## Finding the biaxial strain in the (110) plane that gives InAlSb2 (P-4m2) a chosen mean nearest-neighbour distance

Using PBEsol in VASP 6.6.1, we look for the biaxial strain in the (110) plane that brings the mean nearest-neighbour distance of InAlSb2 (P-4m2) to 2.707 Å, within 0.001 Å. You may choose only among -1, 0, +1 and +2 %, since no other settings can be run.

A first calculation at 0 % yields 2.716 Å. At this point the value is too high. It is known that stretching a crystal usually moves its atoms apart, so the search moves to -1 %. The result there is 2.708 Å. With this result close enough to 2.707 Å, the search ends after two runs.